Which of 15 crystals that contain silver has an elastic constant C12 of 104.1 GPa, within 4.0 GPa? To find out, we calculate the elastic constant C12 for one candidate after another with PET-OMat-S in UPET.

From previous calculations we already know the volume per atom of each candidate. These values are listed here.

```
candidate   structure  volume per atom (Å³)
Sc2AgAsSe2      I-4m2                  28.3
MgAgP           P-62m                  17.7
CuAgPtSn        F-43m                  16.8
LiAgSi2B2       P-3m1                  13.7
Li2AgBi       Heusler                  19.2
CuAg2Sn          P3m1                  18.6
AlCu2Ag       Heusler                  14.0
In3NiAg          P3m1                  20.6
ZrAg3B2        P6/mmm                  14.7
TiCu2Ag         I-4m2                  14.5
In4CuAg          I422                  21.9
NaAgSe         P4/nmm                  22.4
Ca3Ag3SbP2        P-6                  22.0
Ca2GaAgSe4      I-42m                  30.7
CuAgAu2       Heusler                  16.5
```

Since earlier results for crystals that contain silver show that those with a larger volume per atom mostly have a lower elastic constant C12, we let the volume per atom guide which candidate comes next.

The search begins with CuAgPtSn, at 121.0 GPa.

The target lies below this value. The next crystal should have a larger volume per atom, and CuAg2Sn, at 18.6 Å³, is chosen. Its result is 74.3 GPa.

From a straight line through the previous two points, the target should correspond to a volume per atom near 17.5 Å³. MgAgP, with 17.7 Å³, is the closest candidate left and comes out at 79.4 GPa.

The search ends here without a match. Going by the results so far and the rule that guided the search, the crystal we are after should have a volume per atom between 16.8 Å³ and 17.7 Å³, but none of the candidates we have not yet tried falls in that range. The closest result came from CuAgPtSn, at 121.0 GPa.